Matching a target band gap within crystals that contain magnesium

Search among 14 crystals that contain magnesium for a band gap of 1.64 eV within 0.10 eV, calculating one candidate at a time with PBEsol in VASP. The formation energy of each candidate is known from earlier calculations.

| candidate | formation energy (eV/atom) |
|---|---|
| Mg5HgTe5S (Cm) | −0.7797 |
| MgZn2CdS4 (R3m) | −0.8902 |
| MgMnO3 (cubic perovskite) | −1.7891 |
| CaMg5Se6 (Cm) | −1.2859 |
| Ca2MgNi3H9 (P-3m1) | −0.4519 |
| Mg2Sc3GaO8 (R-3m) | −3.0723 |
| MgTe (wurtzite) | −0.8231 |
| LiMg2Au (Heusler) | −0.4821 |
| Li7Mg (Im-3m) | −0.0183 |
| MgCd2N2 (I4/mmm) | 0.3225 |
| MgCu2GeTe4 (I-4) | −0.2195 |
| Mg3ZnS4 (Cmmm) | −1.2425 |
| Mg2SiO4 (I-42d) | −2.8744 |
| Mg4AsBr5 (P-62m) | −1.2605 |

For crystals that contain magnesium, earlier results link a higher formation energy mostly to a smaller band gap, which guides the next choice. The first candidate, MgCd2N2, gives 0.00 eV. That is too low, so the next candidate has a lower formation energy: Mg5HgTe5S, with −0.7797 eV/atom. It gives 1.44 eV. Linear estimate from the last two results: formation energy about −0.9328 eV/atom. Closest remaining is MgZn2CdS4, at −0.8902 eV/atom, giving 1.59 eV. It is within tolerance, so this is the crystal sought.